## Searching crystals that contain sulfur for a target minimum direct gap

We look for a minimum direct gap of 7.1 eV, within 0.1 eV, among 13 crystals that contain sulfur. One crystal is calculated at a time. The method is HSE06@PBE, and the program is GPAW. The crystal structures were relaxed with PBEsol before these calculations. The mean atomic mass is already known for each candidate. It is listed below.

| candidate | mean atomic mass (u) |
|---|---|
| Zn3CdSe3S (R3m) | 72 |
| BeCd3Se2S2 (P3m1) | 71 |
| Ga2HgS4 (I-4) | 67 |
| MgZnAl4S8 (F-43m) | 32 |
| ZnSO4 (I-4) | 27 |
| Zn4Te2SeS (Amm2) | 78 |
| Pb5SeS4 (Immm) | 124 |
| RbYSO (Pmm2) | 56 |
| TaAgS3 (Pnma) | 77 |
| LaSO (Cmce) | 62 |
| Mg3Zn5SeS7 (P3m1) | 44 |
| ZrS2 (Fd-3m) | 52 |
| SiS2 (C2) | 31 |

Among crystals that contain sulfur, a higher mean atomic mass usually goes with a smaller minimum direct gap. The search uses this to pick the next candidate.

The search starts with Pb5SeS4. The result is 0.6 eV. The last result is too low. A lower mean atomic mass should help, so SiS2 (31 u) is calculated. It gives 3.5 eV. This is too low. So a crystal with a lower mean atomic mass is next: ZnSO4, with 27 u. It gives 7.1 eV. This crystal reaches 7.1 eV within the tolerance. The search stops here.